Finding the strain along [0001] under uniaxial stress that gives Al3Sb2As (P3m1) a chosen minimum direct gap

We want to know at which strain along [0001] under uniaxial stress the minimum direct gap of Al3Sb2As (P3m1) reaches 0.421 eV, within 0.005 eV. We answer this with PBEsol calculations in VASP 6.6.1. Runs are available at -3, -1.5, 0, +1.5 and +3 % and at no other settings.

At 0 %, the starting point, the calculation yields 0.386 eV. Since the result is below the target and one run gives no direction, we add a run at +1.5 %, which yields 0.355 eV. A straight line through the last two runs reaches the target at about -1.7 %. The nearest available setting is -1.5 %, which gives 0.406 eV. At -3 %, the available setting closest to the linear estimate of -2.4 % from the last two runs, the result is 0.419 eV. This is within the tolerance, so the search is complete.

The following table gathers the runs described above, kept in the order in which they were done.

\begin{tabular}{lr}
\hline
strain (\%) & minimum direct gap (eV) \\
\hline
0 & 0.386 \\
1.5 & 0.355 \\
-1.5 & 0.406 \\
-3 & 0.419 \\
\hline
\end{tabular}